Among 8 crystals that contain cobalt, I searched for one with a degree of spin polarisation near the Fermi level of 99.2 %, within 3.0 %. The calculations used LDA (VWN) in FLEUR, one candidate per run. Before these calculations, the structures were relaxed with PBEsol. The mean atomic mass is already known for each candidate. Here it is:

```
candidate   structure  mean atomic mass (u)
Lu2TiCoO6       Fm-3m                    55
La2TiCoO6       Fm-3m                    48
MnCo           P4/mmm                    57
Y2MnCoPb2       P-4m2                   118
La2MnCoPb2      P-4m2                   134
Gd2MnCoPb2      P-4m2                   140
Mn2FeCo        P4/mmm                    56
HfVCoSi2        I-4m2                    69
```

Earlier results tell us something about crystals that contain cobalt. When the mean atomic mass is higher, the degree of spin polarisation near the Fermi level is mostly lower. I relied on that. The search began with Lu2TiCoO6. That gives 77.5 %. This falls short. La2TiCoO6 has a lower mean atomic mass, 48 u, so I tried it next. It gives 99.8 %. So La2TiCoO6 fits, with a result of 99.8 %. I needed two runs to get there.